The study seeks the biaxial strain in the (0001) plane at which MgSiO3 (R3c) has a band gap of 8.196 eV, within 0.050 eV. We run PBE0@PBE in GPAW to find it. The structures come from a prior relaxation with PBE. Runs are available at -2.4, -1.2, 0, +1.2 and +2.4 % and at no other setting.

The first run, at 0 %, gives 7.738 eV. The first value falls below the target, and a single run leaves the direction open. A run at -1.2 % gives 7.992 eV. A straight line through the two latest points meets the target near -2.2 %. At -2.4 %, the closest available setting, we obtain 8.177 eV. The result lies within the tolerance, which ends the search after three runs.